### Finding the pressure that gives Hf2TiVO8 (Pmm2) a chosen mean nearest-neighbour distance

For Hf2TiVO8 (Pmm2), we search for the pressure that gives a mean nearest-neighbour distance of 1.960 Å within 0.001 Å. The calculations use r2SCAN in VASP. Only the settings 0, 1.5, 3 and 4.5 GPa are open to calculation.

At 0 GPa, the first run yields 1.963 Å. The current result is too high. It is known that pressure usually brings the atoms closer together. The search accordingly steps to 3 GPa, where the value becomes 1.957 Å. Drawing a straight line through the last two results, we expect the target at about 1.5 GPa. The nearest setting, 1.5 GPa, yields 1.960 Å. This is close enough to the target of 1.960 Å, which ends the search after three runs.